## Finding the thickness of a film with (110) faces that gives AlP (zinc blende) a chosen surface energy

The question is: what thickness of a film with (110) faces brings the surface energy of AlP (zinc blende) to 1.035 J/m², to within 0.001 J/m²? The calculations use r2SCAN in GPAW. Runs can be done at 3.9, 7.7, 11.6 and 15.5 Å, and at no other setting.

We start at 7.7 Å. The result is 1.024 J/m². The result is too low, and one point does not give a direction. A second run at 3.9 Å gives 0.820 J/m².

The result moved away from the target. So we go to the other side, to 11.6 Å, and get 1.035 J/m². This result is within the tolerance, and the search ends after three runs.